### Tuning the density of TaCrO4 (I4_1md) through the biaxial strain in the (001) plane

The aim of this part of the work was to locate the biaxial strain in the (001) plane for which the density of TaCrO4 (I4_1md) equals 7.07 g/cm³ within a tolerance of 0.01 g/cm³. The calculations were carried out with SevenNet-0 in SevenNet. Since runs are possible only at 0, +1, +2 and +3 %, the answer is restricted to these values.

We began at 0 %, where the calculation yields 7.24 g/cm³.

It is known that stretching a crystal usually lowers its density. As the current result was too high, this pointed to +1 % as the next setting, and the run there gave 7.15 g/cm³.

A straight line through the last two results reaches the target at about +1.9 %. The nearest available setting is +2 %, which gives 7.07 g/cm³.

The result is thus within the tolerance, and the search concluded after three runs in total.